Using SIESTA with PBEsol, we calculate the minimum optical phonon frequency of 10 crystals of space group Cmcm, one at a time, looking for a value of 31 cm⁻¹ within 7 cm⁻¹. We already know the mean atomic mass of all the candidates. The values are listed below.

| candidate | mean atomic mass (u) |
|---|---|
| BiCN2F | 53.60 |
| MoB | 53.38 |
| YAg | 98.39 |
| BaSi | 82.71 |
| VB | 30.88 |
| MgAg | 66.09 |
| VGa | 60.33 |
| Na2PdAs2 | 60.45 |
| CuAgAu2Sn2 | 133.80 |
| Na2SnO3 | 35.45 |

Among crystals of space group Cmcm, a higher mean atomic mass has mostly gone with a lower minimum optical phonon frequency in earlier results. This helps us decide which candidate to try.

The search begins with Na2PdAs2, for which the result is 39 cm⁻¹.

The result is above the target, so we move to a crystal with a higher mean atomic mass. We choose MgAg (66.09 u), which gives 32 cm⁻¹.

This is the crystal we were looking for, so the search stops here.